For Mg4SiGeO8 (P3m1), the biaxial strain in the (0001) plane is sought at which the mean nearest-neighbour distance equals 1.817 Å within a tolerance of 0.001 Å. The calculations use MACE-MPA-0 in MACE. At settings other than -1.5, 0, +1.5 and +3 %, no runs could be done.

The first run, at 0 %, gives 1.824 Å.

The current result is too high, and stretching a crystal usually moves its atoms apart. This fixes the side on which the next setting is chosen. At -1.5 % the calculation gives 1.817 Å. This lies within the tolerance, and the search ends after two runs.